## The volume per atom of ZrTi3Si4 (Pm) as a function of strain along [010] under uniaxial stress

Using MACE-MPA-0 in MACE 0.3.16, we search for the strain along [010] under uniaxial stress that gives ZrTi3Si4 (Pm) a volume per atom of 15.557 Å³, within a tolerance of 0.009 Å³. Only the settings -3, -2, -1 and 0 % can actually be computed here.

Our first calculation is at −1 %, and it gives 15.506 Å³.

We are too low at the moment. Recall that stretching a crystal usually gives it more volume. Following that, we try 0 % next, which gives 15.563 Å³.

That meets the target, so we stop after two runs.

For exactly 15.557 Å³, interpolation between the runs gives about −0.11 %.